We want to find the share of Sn replaced by Ge at which WSnO5 (Cm) has a lattice parameter a of 12.47 Å, to within 0.01 Å. The calculations use PBEsol in the unnamed plane-wave code. Keep in mind that the runs are limited to 0, 33.3, 66.7 and 100 %.

At 100 %, the first result is 12.23 Å. We started at the edge of the range and landed too low. From here the search can only go one way, so we try 66.7 %. This gives 12.26 Å. The direction was right, but we are not there yet. At 0 %, further on, we get 12.48 Å. That meets the target, so we stop after three runs. For exactly 12.47 Å, interpolation between the runs gives about 3.0 %.